# Search among crystals of three elements for a given Debye temperature

The target was a Debye temperature of 321 K, within 10 K, among 12 crystals of three elements. Each candidate was calculated separately with MACE-MPA-0 in MACE.

Earlier calculations had already given the mean nearest-neighbour distance of every candidate. These values were as follows.

| candidate | structure | mean nearest-neighbour distance (Å) |
|---|---|---|
| SrMnIn2 | I4/mmm | 3.094 |
| Zn3SiO5 | P4/nmm | 1.812 |
| GaAlSb2 | F-43m | 2.686 |
| GaIn5As6 | Cm | 2.606 |
| MgCdS2 | P-3m1 | 2.672 |
| AlInO3 | Cc | 1.840 |
| CoNiGe4 | R-3m | 2.458 |
| AlGaS3 | R32 | 2.406 |
| Ni2SbAs | P-6m2 | 2.497 |
| Y3In2N5 | R-3m | 2.408 |
| GdCo3Ni2 | Cmmm | 2.465 |
| HfWC2 | P4/mmm | 2.242 |

For crystals of three elements, earlier results showed that the Debye temperature was mostly lower where the mean nearest-neighbour distance was larger. The search made use of this. First, Zn3SiO5 was calculated, giving 480 K. The value lay above the target. HfWC2, with a larger mean nearest-neighbour distance of 2.242 Å, was calculated next and gave 549 K. Contrary to the rule of thumb, HfWC2 gave a result further from the target. The mean nearest-neighbour distance evidently did not decide everything, and the search continued. Since the value was above the target, the search moved to a larger mean nearest-neighbour distance with SrMnIn2, at 3.094 Å, which gave 190 K. A straight line through the last two results put the target at a mean nearest-neighbour distance of about 2.783 Å. Of the remaining candidates, GaAlSb2 (2.686 Å) came nearest and gave 249 K. The value lay below the target. CoNiGe4, with a smaller mean nearest-neighbour distance of 2.458 Å, was calculated next and gave 318 K. With this result, the crystal that had been sought was found after five runs.